We searched 9 crystals that contain manganese for one with a net spin moment per atom of 2.219 μB, within 0.050 μB, computing the net spin moment per atom of each candidate in turn with vdW-DF2 in SIESTA. The crystal structures had been relaxed beforehand with PBE. The density of states near the Fermi level of every candidate is available from earlier calculations and is collected here.

| candidate | DOS within 0.2 eV of the Fermi level (states/eV per atom) |
|---|---|
| CaMn2Pb2 (I4/mmm) | 0.823 |
| MnFe3Co2 (P-3m1) | 0.868 |
| CaMn2Ge2 (I4/mmm) | 0.530 |
| NaLiMn2S4 (Pmm2) | 0.423 |
| CaMn2Ga2 (I4/mmm) | 0.834 |
| Mn2CdNi (P4/mmm) | 0.770 |
| Mn2NiAg (P4/mmm) | 0.662 |
| Mn2NiAu (P4/mmm) | 0.692 |
| MnAlGe (P4/nmm) | 0.514 |

For crystals that contain manganese, earlier results show a larger net spin moment per atom mostly where the density of states near the Fermi level is higher, so this trend guides the search.

We started with Mn2NiAg, which gives 2.086 μB.

The value is below the target, and the next candidate therefore has a higher density of states near the Fermi level. For Mn2CdNi, with 0.770 states/eV per atom, the result is 2.008 μB.

With Mn2CdNi the value moved the wrong way, so the density of states near the Fermi level is not the only factor at work, and we carried on with the remaining candidates. Since the result is too low, we chose CaMn2Pb2, whose density of states near the Fermi level is higher at 0.823 states/eV per atom, and obtained 1.463 μB.

Against the rule of thumb, CaMn2Pb2 took the value further from the target, which shows that the density of states near the Fermi level alone does not decide the outcome. The search went on. Since the result is too low, we chose MnFe3Co2, whose density of states near the Fermi level is higher at 0.868 states/eV per atom, and obtained 2.205 μB.

This is within the tolerance, so the crystal sought has been found after four runs.